Which of 13 crystals that contain selenium has a band gap of 1.720 eV, within 0.100 eV? The band gap is calculated with r2SCAN+D4 in VASP 6.6.1, one candidate at a time. The table below lists the mean atomic mass of each candidate, which is already known.

| candidate | mean atomic mass (u) |
|---|---|
| CdSe (zinc blende) | 95.69 |
| InSbSe3 (R3m) | 94.70 |
| TeSe3 (R-3c) | 91.13 |
| CdSe (NiAs type) | 95.69 |
| Ga2SeS (R3m) | 62.62 |
| LuSe (rock salt) | 126.97 |
| Li2H2SeO5 (P2_1) | 17.49 |
| Ga2SeS (P6_3mc) | 62.62 |
| MgHgSe2 (P3m1) | 95.71 |
| AgTe2Se (I4/mmm) | 110.51 |
| AgTeSe2 (I4/mmm) | 98.35 |
| Se3S (Im-3m) | 67.24 |
| Na2Se (antifluorite) | 41.65 |

The choice is guided by earlier results for crystals that contain selenium: where the mean atomic mass is higher, the band gap is mostly smaller.

1. For CdSe (zinc blende), the first candidate, the band gap is 1.050 eV.
2. Too low. Turning to a lower mean atomic mass, the next candidate is TeSe3 (91.13 u), which gives 0.000 eV.
3. Against expectation, TeSe3 lands further from the target. Clearly mean atomic mass alone does not decide, and the search continues. With the value too low, Ga2SeS (R3m) is tried next for its lower mean atomic mass of 62.62 u. Result: 1.705 eV.

With a result matching 1.720 eV, this crystal is the one looked for. It took three runs.